**Finding the biaxial strain in the (001) plane for a target effective electron mass in Ba3ZrTi2O9 (Amm2)**

We look for the biaxial strain in the (001) plane at which Ba3ZrTi2O9 (Amm2) has an effective electron mass of 0.629 mₑ. A deviation of up to 0.008 mₑ is accepted. The calculations use PBEsol in the unnamed code. The available settings are limited to -1, 0, +1 and +2 %.

The first run is at 0 %. It gives 0.645 mₑ.

The result is above the target. A single run gives no direction. So a second run follows at -1 %, and it gives 0.607 mₑ. Settings -1 % and 0 % sit next to each other in the range. Their results bracket the target of 0.629 mₑ. Yet both are outside the tolerance. We report 0 % as the closest, with 0.645 mₑ. A linear estimate between them gives about -0.4 %.